We look for the share of Zn replaced by Mg that brings the band gap of ZnO (wurtzite) to 3.5 eV, within 0.1 eV, using PBE calculations in VASP. Only the settings 0, 16.7, 66.7, 83.3 and 100 % are available for runs.

A first run at 83.3 % yields 2.9 eV. Since the value is too low and the direction is not yet known, the next run is at 66.7 %. It gives 2.5 eV. The change moved away from the target, so the next run is on the other side, at 100 %. It gives 3.4 eV. The result is close enough to 3.5 eV, and the search is complete after three runs.